Young's modulus across a set of crystals of space group Imm2 that contain arsenic

Among 15 crystals of space group Imm2 that contain arsenic, a crystal with a Young's modulus within 2.0 GPa of 85.9 GPa is sought. Each candidate is calculated in turn with PBEsol, using the unnamed plane-wave code. The formation energy of each candidate, known from earlier calculations, is listed below.

```
candidate    formation energy (eV/atom)
Al5As2P3                          −0.52
GaIn2As3                          −0.23
Ga2InAs3                          −0.26
Ga2SbAsP2                         −0.07
In3SbAsP                          −0.13
Ga5AsP3N                          −0.29
Al5AsP3N                          −0.57
AlGa2Sb2As                        −0.19
AlGa2AsP2                         −0.42
Ga5AsP4                           −0.39
Ga5As4P                           −0.33
In5Sb3As2                         −0.11
In5As4P                           −0.20
Ga5As2P3                          −0.37
Al2Ga2InAs5                       −0.33
```

For crystals of space group Imm2 that contain arsenic, earlier results indicate that the Young's modulus is mostly lower where the formation energy is higher. The choice of candidates follows this.

The first candidate is Al5As2P3, with a Young's modulus of 110.0 GPa. Being above the target, this calls for a higher formation energy. Ga5As2P3, at −0.37 eV/atom, gives 121.6 GPa. The result for Ga5As2P3 moved away from the target, against the rule of thumb, so the formation energy is not all that counts. The search continues. Being above the target, this calls for a higher formation energy. AlGa2Sb2As, at −0.19 eV/atom, gives 84.8 GPa. This result lies within the tolerance, so this crystal is the one looked for.